## Search for a target Debye temperature among crystals of space group Fmm2

Calculations with PBE in the unnamed code, carried out for one candidate at a time, are used to find which of 8 crystals of space group Fmm2 has a Debye temperature of 371.67 K within 8.00 K. From earlier calculations, the candidates have the following values of volume per atom.

```
candidate,volume per atom (Å³)
GaIn3Sb2As2,31.32
Zn3CdTe2Se2,27.95
GaIn3As2P2,26.42
Al2Ga2AsP3,21.52
ZnCd3Te2Se2,31.15
Na3SbSe2S2,25.87
Ga3InAs2P2,23.56
Ga3InSb2As2,28.25
```

In earlier work on crystals of space group Fmm2, crystals with a larger volume per atom were mostly found to have a lower Debye temperature. The search uses this tendency to select candidates.

1. The initial calculation, for GaIn3As2P2, yields 279.09 K.
2. A result below the target calls for a crystal with a smaller volume per atom. The next candidate, Ga3InAs2P2 (23.56 Å³), gives 335.28 K.
3. Following a straight line through the two most recent results leads to a volume per atom near 21.71 Å³. The next candidate is therefore Al2Ga2AsP3, at 21.52 Å³, giving 434.38 K.

The search ended without a match. The results so far and the rule that guided the search place the wanted crystal at a volume per atom between 21.52 Å³ and 23.56 Å³, but none of the untried candidates lies in that range. The closest result was that of Ga3InAs2P2, at 335.28 K.